Among 12 crystals that contain aluminium, which one reaches a band gap of 2.69 eV, within 0.20 eV? Candidates are calculated one by one with WC in Quantum ESPRESSO. All calculations start from structures already relaxed with r2SCAN. Below is the mean atomic mass of each candidate, which is known in advance.

| candidate | structure | mean atomic mass (u) |
|---|---|---|
| Sc3Al3In2N8 | Cm | 35 |
| TiNbAlC | P-6m2 | 45 |
| YAlO3 | cubic perovskite | 33 |
| KAlMo2O8 | P-3m1 | 32 |
| RbAlC2O6 | R-3 | 23 |
| BaHfAl2O6 | I-42m | 47 |
| Al5Ru | I4/mcm | 39 |
| AlInO3 | R3c | 38 |
| Al3InP4 | I-42m | 40 |
| Sc3Al2InN6 | Cm | 32 |
| BaHfAl2O6 | P4/mmm | 47 |
| Mn2Al | I4/mmm | 46 |

The choice is guided by a trend seen in earlier results for crystals that contain aluminium: a higher mean atomic mass mostly goes with a smaller band gap.

Starting with AlInO3, the result is 2.38 eV.

Too low. Moving to a lower mean atomic mass, the next candidate is Sc3Al3In2N8 at 35 u, giving 1.84 eV.

Against expectation, Sc3Al3In2N8 lands further from the target, which shows that mean atomic mass isn't the only factor. To bring the value up, KAlMo2O8 is next, as its mean atomic mass is lower (32 u). The result is 3.94 eV.

From a linear estimate, the target should be near a mean atomic mass of 34 u. Among the remaining crystals, YAlO3 (33 u) is closest and gives 2.82 eV.

It falls within the tolerance, so the crystal has been found.